We sought the biaxial strain in the (0001) plane at which the minimum direct gap of Ga3AlN4 (R-3m) reaches 1.512 eV, within 0.020 eV, using PBE calculations in VASP. Calculations are available only at -0.75, 0, +0.75 and +1.5 %.

At 0 %, the first calculation gave 1.429 eV.

Since one run alone gives no direction and the value was too low, a second run followed at +0.75 %. It yielded 1.301 eV.

Drawing a straight line through the last two results gives about −0.49 % for the target. The closest setting available, −0.75 %, gave 1.505 eV.

This meets the tolerance. In total, the search required three runs.